Using the pressure to bring the lattice parameter b of SeC2S2N2 (Pnma) to a chosen value

We wanted to find the pressure at which SeC2S2N2 (Pnma) had a lattice parameter b of 12.760 Å, give or take 0.020 Å. For that we ran r2SCAN+D3(BJ) in the unnamed code. Only the settings 0, 0.5, 1 and 1.5 GPa are admissible for the calculations.

The first run, at 0 GPa, gave 12.912 Å. Since pressure usually shortens the lattice parameters, and our value was too high, we went to 1 GPa next. It came out at 12.645 Å.

The linear estimate from the last two runs put the target at about 0.57 GPa, so we went to 0.5 GPa, the nearest available setting. That gave 12.766 Å. That landed within the tolerance, which ended the search.